Tuning the volume per atom of NbWTeS3 (Pm) by biaxial strain in the (001) plane

The target is a volume per atom of 19.82 Å³ for NbWTeS3 (Pm), with an accepted deviation of 0.03 Å³. The required biaxial strain in the (001) plane is found from a series of PBE+D3(BJ) calculations in VASP 6.6.1. Calculations can be performed only at -1, -0.5, 0, +0.5 and +1 %.

A first calculation at 0 % yields 19.46 Å³. So far the result is too low. It is known that stretching a crystal usually gives it more volume. The search is therefore moved to +1 %, and 19.80 Å³ is obtained. With this result inside the tolerance, the search is complete after two runs.